Calculations with PET-OMat-S+D3(BJ) in UPET were run to find the pressure that brings the lattice parameter b of HfBrN (Pmmn) to 4.057 Å, within 0.002 Å. Calculations can only be run at 0, 2, 4, 6 and 8 GPa.

A first run at 4 GPa results in 4.076 Å. It is known that pressure usually shortens the lattice parameters. As the current value is too high, the next setting is 8 GPa, and it gives 4.057 Å. Since the result falls within the tolerance of the target, the search ends.